### Screening crystals with the Heusler structure for a chosen minimum optical phonon frequency

The question is which of 11 crystals with the Heusler structure has a minimum optical phonon frequency of 273 cm⁻¹, within 5 cm⁻¹. The minimum optical phonon frequency is calculated for one candidate at a time with r2SCAN in GPAW 26.7.0.

For each candidate, the bulk modulus is known from previous calculations and is shown below.

| candidate | bulk modulus (GPa) |
|---|---|
| MnCo2Si | 238.5 |
| LiAg2Sn | 69.0 |
| Li2CdGe | 43.0 |
| LiCrRu2 | 224.6 |
| NaLi2P | 40.8 |
| LiIn2Rh | 101.5 |
| Li2CdPb | 36.2 |
| NaLi2As | 36.8 |
| LiInAg2 | 70.2 |
| Cs2IBr | 13.4 |
| LiPd2Sn | 116.9 |

For crystals with the Heusler structure, earlier results show that the minimum optical phonon frequency is mostly higher where the bulk modulus is higher, so the search follows that trend.

Starting with NaLi2As, the calculation gives 153 cm⁻¹. The value falls short, so the next choice is LiCrRu2, whose bulk modulus of 224.6 GPa is higher. Its result is 111 cm⁻¹. For LiCrRu2 the value went the wrong way despite the rule of thumb, which shows that the bulk modulus alone does not decide the outcome. Even so, the search goes on. As the result lies below the target, the search continues with MnCo2Si, where the bulk modulus is higher at 238.5 GPa, and obtains 276 cm⁻¹. This crystal fits the requirement, so no further candidates need to be checked.